Search of crystals that contain silicon for a set value of mean nearest-neighbour distance

The aim is to find which of 13 crystals that contain silicon has a mean nearest-neighbour distance of 2.5043 Å, to within 0.0300 Å. The mean nearest-neighbour distance is calculated with PBEsol in VASP, one candidate at a time.

Known values of mean atomic mass for the candidates are as follows.

```
candidate            mean atomic mass (u)
YTaSi2O8 (I-4m2)                       38
Nb2CoSi2 (Immm)                        60
Zr2TiNbSi2C2 (Pmm2)                    50
Si4GeSn3C8 (R3m)                       40
Hf2WSiO8 (I-4m2)                       58
NiRu2Mo2Si4 (P3m1)                     63
Co3Pd3Si2Ge (P-6)                      69
Co2Pd2PtSi5 (P4mm)                     67
Ti3Co2Si3 (Cmcm)                       43
Si3GeO8 (C2/m)                         24
CoNiSiGe (Pmc2_1)                      55
AuPdSiSb (P3m1)                       113
Zn4SiS6 (Cc)                           44
```

In earlier results for crystals that contain silicon, a larger mean nearest-neighbour distance was mostly found where the mean atomic mass was higher. This relation, limited to crystals that contain silicon, is used to select candidates. First, Ti3Co2Si3 is calculated, giving a mean nearest-neighbour distance of 2.3450 Å. Too low, so the search moves to a higher mean atomic mass. CoNiSiGe, at 55 u, yields 2.2830 Å. The result for CoNiSiGe moved away from the target, against the rule of thumb, so mean atomic mass is not all that counts. The search continues. Since the result falls short of the target, Co2Pd2PtSi5 is chosen next for its higher mean atomic mass of 67 u. Its value is 2.4876 Å. This crystal matches the target within the tolerance and is the one sought.